## Matching a wanted refractive index within crystals that contain boron

r2SCAN calculations in the unnamed code, one candidate at a time, are used to find which of 12 crystals that contain boron has a refractive index of 1.888 to within 0.050. Each candidate's minimum direct gap is already known from earlier calculations, as listed below.

| candidate | structure | minimum direct gap (eV) |
|---|---|---|
| BPO4 | I-4 | 8.47 |
| TaBO4 | I4_1/amd | 4.07 |
| AlBO3 | R-3c | 6.96 |
| AlIn2B3N6 | P31m | 2.44 |
| SiBPN4 | R3 | 5.22 |
| LiPbBO4 | I-4 | 2.16 |
| BN | wurtzite | 8.99 |
| Al2BN3 | P6_3mc | 5.10 |
| Cu2B2SeS3 | C2 | 1.80 |
| Ca3LiMgB3N6 | R-3m | 3.22 |
| BP | zinc blende | 3.60 |
| CuBSe2 | I-42d | 1.72 |

Earlier results for crystals that contain boron show that those with a larger minimum direct gap mostly have a lower refractive index. This guides the choice of the next candidate.

1. Run 1, BPO4: 1.590.
2. Too low, so a crystal with a smaller minimum direct gap is next: AlBO3 (minimum direct gap 6.96 eV). It gives 1.743.
3. Drawing a straight line through the last two results gives about 5.53 eV for the minimum direct gap. Of those left, SiBPN4 (5.22 eV) is nearest: 1.885.

The result is close enough to 1.888, and the search ends with this crystal.